At which biaxial strain in its plane does the effective electron mass of ZrPI (single layer) come to 0.62 mₑ, within 0.01 mₑ? The question is addressed by calculations with PBEsol, carried out in the unnamed code. Because the runs were restricted to 0, +1, +2 and +3 %, intermediate settings are not considered here.

For the first run, at 0 %, the value obtained is 0.57 mₑ. Because the opening run at the extreme end of the range already produced a value below the target, the search could move in one direction only. At +1 % the result was 0.60 mₑ. A straight line through the last two runs reaches the target at about +1.7 %. The nearest available setting is +2 %, which gives 0.62 mₑ. With this value inside the tolerance, no further runs are needed.

A complete record of the runs, in the order they were made, is given below.

| strain (%) | electron mass (mₑ) |
|---|---|
| 0 | 0.57 |
| 1 | 0.60 |
| 2 | 0.62 |